The density of CoNiRu2Si8 (C2/m) should reach 5.28 g/cm³ within 0.01 g/cm³. The biaxial strain in the (001) plane is varied to find the point. Method: PBE, program: VASP. The choice is limited to -1, 0, +1 and +2 %. Runs at other settings are not possible.

First setting 0 %. The value comes out as 5.38 g/cm³. Current value: too high. Since stretching a crystal usually lowers its density, the search moves toward +1 %. The run at +1 % gives 5.33 g/cm³. By a straight line through the last two results, the target lies near +2.0 %. +2 % is the closest setting available. It yields 5.28 g/cm³. The target was 5.28 g/cm³. This result is within the tolerance. No further runs are needed.